Among 16 crystals that contain strontium, one is sought whose volume per atom is 27.44 Å³, within 0.70 Å³. Each candidate is calculated in turn, using PBE+D3(BJ) in VASP 6.6.1.

The following table gives the mean atomic mass of every candidate. This property is known in advance.

| candidate | mean atomic mass (u) |
|---|---|
| Sr3Fe2I2O5 (I4/mmm) | 59.0 |
| SrPbF4 (P4/nmm) | 61.8 |
| Sr3PbO (Pm-3m) | 97.2 |
| BaSrO20 (P422) | 24.8 |
| SrPbI2Br2 (C2/m) | 118.1 |
| SrBi2O4 (C2/m) | 81.4 |
| SrCd (CsCl type) | 100.0 |
| SrMgO2 (P4/mmm) | 36.0 |
| SrHBr (P4/nmm) | 56.2 |
| SrGaCu2 (R-3m) | 71.1 |
| Sr2CuBr2O2 (I4/mmm) | 61.5 |
| SrGe2 (CdI2 type) | 77.6 |
| Sr3Co2Cl2O5 (I4/mmm) | 44.3 |
| SrSnO2 (P4mm) | 59.6 |
| SrHg (CsCl type) | 144.1 |
| Sr2CdCu2Bi2O8 (I4/mmm) | 64.0 |

The choice is guided by earlier results. For crystals that contain strontium, those with a higher mean atomic mass mostly show a larger volume per atom.

The search starts with BaSrO20. It gives 13.58 Å³.

The value is too low. So the search moves to a higher mean atomic mass. The next candidate is SrGe2 (77.6 u), which gives 25.10 Å³.

On a straight line through the last two points, the target lies at a mean atomic mass of about 88.3 u. SrBi2O4, with 81.4 u, is nearest among those left. Its result is 18.03 Å³.

The value for SrBi2O4 does not follow the rule of thumb. It moved away from the target. Other factors besides the mean atomic mass matter. The search continues. Since the value fell short of the target, the next candidate had a higher mean atomic mass. This was SrPbI2Br2 (118.1 u), which gave 40.81 Å³.

A linear estimate from the last two results places the target near a mean atomic mass of 96.6 u. The closest remaining candidate is Sr3PbO (97.2 u). It gives 27.26 Å³.

This crystal is the one sought. The search took five runs.